Selecting from films with (001) faces by electron affinity

Target: an electron affinity of 0.96 eV ± 0.20 eV, sought among 12 films with (001) faces. Each candidate is a separate HSE06 calculation in VASP 6.6.1. Before these calculations, all geometries had been optimised using PBE. The candidates and their band gaps, as obtained in earlier calculations, are as follows:

```
candidate,crystal structure,film,band gap (eV)
Ru2Sb2TeS(001),P2_1,12.0 Å,0.2
PbF2(001),Pnma,11.5 Å,5.7
Ge5S2O8(001),–,"9 Å, S at the surface",2.7
Cs2CdF4(001),I4/mmm,7.4 Å,5.7
ScAlO3(001),Pnma,9.9 Å,5.1
SnO2(001),–,"8 Å, Sn at the surface",2.0
Zr3Ti3Se4O8(001),–,"8 Å, Se at the surface",1.9
ZnWO4(001),P2/c,5.0 Å,5.5
Ge(001),P4_32_12,"8.9 Å, H-capped",1.9
Ge2Sn3O10(001),–,"8 Å, Ge at the surface",2.0
CsCl(001),rock salt,7.1 Å,5.7
Hg2As3I(001),C2/c,4.2 Å,2.0
```

The choice was guided by earlier results for films with (001) faces: where the band gap is larger, the electron affinity is mostly smaller.

First candidate: SnO2(001), 5.71 eV. Too high. Moving to a larger band gap, the search takes Cs2CdF4(001), at 5.7 eV, which returns 1.07 eV. The search ends with this crystal, whose result is within the tolerance.